We search 11 crystals that contain zinc for one with a band gap of 1.544 eV, within 0.200 eV. Each candidate is calculated in turn with PBE in VASP 6.6.1. Here are the formation energies of the candidates, from calculations done before.

```
candidate             formation energy (eV/atom)
ZnCd3Se2S2 (Pmm2)                          −0.64
MgTi2ZnO6 (R3)                             −2.69
Na6ZnAl2 (C2/m)                             0.10
MgZnO2 (P-4m2)                             −2.04
ZnFe3N (Pm-3m)                             −0.12
ZnCd2TeSe2 (P3m1)                          −0.58
ZnAl2Ga2CdO8 (C2/m)                        −1.97
CaZnF4 (I4_1/a)                            −3.11
MgZnF4 (I4_1/amd)                          −2.77
NaTa3Zn2O10 (P4/mmm)                       −2.10
Y3ZnTlAs2P2 (Cmm2)                         −0.79
```

Earlier results for crystals that contain zinc show that those with a higher formation energy mostly have a smaller band gap. This guides the choice of candidates.

The first candidate is ZnCd2TeSe2, and its band gap comes out as 0.484 eV.

Since the value is too low, we move to ZnCd3Se2S2, which has a lower formation energy (−0.64 eV/atom). The result is 0.774 eV.

Too low, so we pick a lower formation energy. For Y3ZnTlAs2P2, with −0.79 eV/atom, we get 0.978 eV.

That falls short. A crystal with a lower formation energy is next, namely ZnAl2Ga2CdO8 at −1.97 eV/atom, giving 1.636 eV.

This is the crystal we were after, which ends the search after four runs.